Screening crystals that contain lanthanum for a chosen formation energy

Among 12 crystals that contain lanthanum, find one with a formation energy of -2.895 eV/atom (tolerance 0.100 eV/atom). Calculations: MACE-MPA-0 in MACE, one candidate per run.

Each candidate's volume per atom, from earlier calculations:

| candidate | structure | volume per atom (Å³) |
|---|---|---|
| LiLaSn2O6 | P4/mmm | 13.48 |
| La2YScO6 | Amm2 | 15.35 |
| LaMnCu | Imma | 18.92 |
| LaZn2SbO6 | R-3 | 13.98 |
| LaNbO4 | P-4m2 | 12.75 |
| BaLaSn2O6 | R32 | 14.77 |
| CaLa2SnO6 | R-3 | 14.93 |
| NaLaTi2O6 | I-42m | 11.80 |
| Li2LaCd | Heusler | 23.48 |
| LaCoP3 | C2/m | 21.11 |
| La3Ti2AlO9 | P-3m1 | 11.92 |
| LaLuTl2S4 | C2/m | 27.84 |

For crystals that contain lanthanum, previous calculations show volume per atom and formation energy mostly rising together: a larger volume per atom, a higher formation energy. The choice follows from that.

First up: BaLaSn2O6, giving -2.401 eV/atom. Too high. A smaller volume per atom should help, so LaNbO4 (12.75 Å³) comes next and yields -2.931 eV/atom. It matches -2.895 eV/atom, which ends the search after two runs.